**Finding the pressure that gives NaZn2TlF6 (Pmm2) a set lattice parameter b**

Goal: a lattice parameter b of 7.8848 Å ± 0.0100 Å for NaZn2TlF6 (Pmm2), by varying the pressure. Calculations: PBEsol, Quantum ESPRESSO 7.5. Runs are possible only at 0, 2.5, 5 and 7.5 GPa.

A first run at 0 GPa yields 8.1013 Å. Because pressure usually shortens the lattice parameters, a value that is too high calls for 5 GPa. Result: 7.9470 Å. A linear estimate puts the target at about 7.0 GPa, so 7.5 GPa is next and gives 7.8842 Å. This matches 7.8848 Å within the tolerance. The search ends after three runs.